Which pressure gives K2S (antifluorite) a volume per atom of 27.83 Å³? The tolerance is 0.30 Å³. Runs with PBEsol+D3(BJ) in GPAW 26.7.0 settle this. Each run must use one of the settings 0, 1.5, 3 and 6 GPa.

A first calculation at 0 GPa yields 31.02 Å³. The result up to now is too high. The relevant fact is that pressure lowers the volume per atom. This points toward 3 GPa. At 3 GPa the value is 27.98 Å³. This is close enough to the target. No further runs are needed.